The task is to find the share of Co replaced by Pt at which Co (hcp) has a lattice parameter a of 2.4837 Å, to within 0.0010 Å. The lattice parameter a is calculated with PBEsol in VASP. Calculations can only be carried out at the following settings: 0, 2.78, 4.17 and 6.25 %.

Starting at 4.17 %, we obtain 2.4723 Å. The value is below the target. With only one run, the direction is not yet known, so we try 2.78 % as well and obtain 2.4685 Å. The last step went the wrong way, so the next run is at 6.25 %, on the other side. It gives 2.4831 Å. This is within the tolerance of the target, so the search ends here.

The table below lists every run described above, in the order in which it was made.

\begin{tabular}{lr}
\hline
share replaced (\%) & a (Å) \\
\hline
4.17 & 2.4723 \\
2.78 & 2.4685 \\
6.25 & 2.4831 \\
\hline
\end{tabular}